We search for the biaxial strain in the (001) plane that brings the in-plane stress of HfGa2Ag (P4/mmm) to −3.23 GPa, allowing 0.60 GPa, using r2SCAN in VASP 6.6.1. Calculations can be done at -3, -1.5, +1.5 and +3 % only, which sets the resolution of the answer.

The first run, at −3 %, gives −6.63 GPa.

Setting −1.5 % is tried next and gives −3.26 GPa. The choice follows from the last result being too low, since more stretching needs more tensile stress.

With this, the target is met and the search is complete.